This section finds the biaxial strain in the (100) plane at which the volume per atom of PbTiO3 (P4mm) comes to 14.209 Å³, within 0.030 Å³, using calculations with PBE in Quantum ESPRESSO. Calculations are available only at -1.2, 0, +1.2 and +2.4 %.

The calculation at -1.2 %, the first in the series, gives 13.781 Å³.

So far the value is too low. It is known that stretching a crystal usually gives it more volume, and this points to 0 % as the next setting. The calculation there gives 13.992 Å³.

On a straight line through the last two runs, the target falls at roughly +1.2 %. The next run is therefore at +1.2 %, which gives 14.206 Å³.

The result is within the tolerance, and with that the search is complete after three runs.

All the runs described above are collected in the following table, in the order they were carried out.

```json
[
  {"strain (%)": -1.2, "volume per atom (Å³)": 13.781},
  {"strain (%)": 0, "volume per atom (Å³)": 13.992},
  {"strain (%)": 1.2, "volume per atom (Å³)": 14.206}
]
```